The task is to identify which of 15 films with (100) faces reaches an ionisation energy of 5.10 eV within 0.10 eV. Calculations with PBEsol in GPAW treat one candidate at a time. The mean nearest-neighbour distance of the candidates, as obtained in earlier calculations, is summarised in the following table.

```
candidate,crystal structure,film,mean nearest-neighbour distance (Å)
SrCaTi2O6(100),I-42m,5.4 Å,1.948
LiGaS2(100),Pna2_1,16.4 Å,2.287
PtF4(100),Fdd2,13.9 Å,1.904
Cd2TeSe(100),P4/nmm,4.2 Å,2.663
ScBSe3(100),I-4m2,3.6 Å,2.147
NaAlSi(100),P4/nmm,8.2 Å,2.691
Cd3SeS2(100),Imm2,8.4 Å,2.488
GaIn2As3(100),I-4m2,6.3 Å,2.555
Zn2SeS(100),Pmn2_1,3.9 Å,2.274
TiSiO4(100),Cmmm,12.5 Å,1.785
In3AsN2(100),Imm2,3.7 Å,2.152
RbGeCl3(100),P2_1/m,5.5 Å,2.509
NaNO2(100),Imm2,7.1 Å,1.536
ZnCdHgTe3(100),Imm2,4.5 Å,2.655
Al2InSbAs2(100),Imm2,8.4 Å,2.510
```

Among films with (100) faces, a larger mean nearest-neighbour distance mostly goes with a smaller value of ionisation energy, according to earlier results. The search makes use of this. First, RbGeCl3(100) is calculated, giving an ionisation energy of 6.32 eV. Too high a value calls for a larger mean nearest-neighbour distance, so Cd2TeSe(100) (2.663 Å) follows. It gives 4.65 eV. The last two results, joined by a straight line, point to a mean nearest-neighbour distance of about 2.622 Å. ZnCdHgTe3(100), with 2.655 Å, is the closest remaining candidate and gives 5.15 eV. This crystal fulfils the condition, which concludes the search.